For TiH (P4_2/mmc), the biaxial strain in the (001) plane giving a volume per atom of 9.891 Å³ (within 0.030 Å³) is determined by PBEsol calculations in GPAW. Runs can be made at -2.4, -1.2, 0, +1.2 and +2.4 % and at no other settings.

The first run, at 0 %, gives 9.664 Å³. The result so far is too low. The search continues on the side indicated by the fact that stretching a crystal usually gives it more volume, with +2.4 % giving 9.907 Å³.

This satisfies the target within tolerance, and the search ends. Exactly 9.891 Å³ corresponds, by interpolation, to about +2.24 %.